The aim is to find the biaxial strain in the (001) plane that brings the density of VPtTe4 (P2/m) to 8.55 g/cm³, to within 0.01 g/cm³. Each run is a calculation with PBE+D3(BJ) in VASP 6.6.1. Calculations are available only at -3, -2, -1 and 0 %.

The search begins at 0 %, which gives 8.47 g/cm³. So far the value is too low. It is known that stretching a crystal usually lowers its density, and this points to -2 % as the next setting. The calculation there gives 8.63 g/cm³. Drawing a straight line through the last two results puts the target near -1.0 %. The run is made at -1 %, the nearest available setting, and gives 8.55 g/cm³. The result is within the tolerance, and with that the search is complete after three runs.